Which of 11 crystals that contain zinc reaches a maximum zone-centre phonon frequency without LO shift of 450.2 cm⁻¹, within 9.0 cm⁻¹? To answer this, the maximum zone-centre phonon frequency without LO shift is computed with MACE-MPA-0 in MACE 0.3.16 for one candidate at a time. As a starting point, the workflow draws on earlier calculations of the volume per atom, listed here for every candidate.

```
candidate	volume per atom (Å³)
Zn2CuO3 (I-4m2)	12.284
CaZnRh4O8 (F-43m)	12.278
Zn4CdS5 (I-4m2)	21.302
Zn4CdO5 (Cm)	13.205
Ca2ZnO3 (Immm)	12.756
SrZnS2 (R-3m)	21.727
ZnTl2SiS4 (C2/m)	23.036
Mg2Zn3Se4S (R3m)	24.367
Mg2Zn3CdSe6 (P3m1)	25.930
MnZnAlCu (P4mm)	13.190
ZnHgAsBr (R3m)	30.698
```

Earlier results for crystals that contain zinc indicate that a larger volume per atom mostly goes with a lower maximum zone-centre phonon frequency without LO shift, and the workflow uses this to choose among the candidates.

1. Starting the search, MnZnAlCu is calculated first and gives 297.7 cm⁻¹.
2. The result falls short of the target, so the search moves to CaZnRh4O8, whose volume per atom of 12.278 Å³ is smaller. It gives 571.5 cm⁻¹.
3. Since the result lies above the target, a crystal with a larger volume per atom is taken next: Ca2ZnO3, at 12.756 Å³, which gives 447.9 cm⁻¹.

The result matches the target of 450.2 cm⁻¹ within the tolerance, so the search stops with this crystal.